In this part I wanted to find out at which number of layers the band gap of AlCl3 (C2/m) reaches 5.530 eV, within 0.020 eV. To answer this I ran calculations with PBE+D3(BJ) in the unnamed plane-wave code. I could only run the calculations at 1, 2, 3 and 4 layers.

At 4 layers, where I began, the value came out as 5.193 eV. I began with the extreme setting, but the value it gave was too low. All remaining settings lay on one side of it. With 3 layers I obtained 5.237 eV. The last step went the right way but not far enough, so I went further on to 1 layer. This gave 5.527 eV. Because this result is within the tolerance of the target, I did not need any further runs.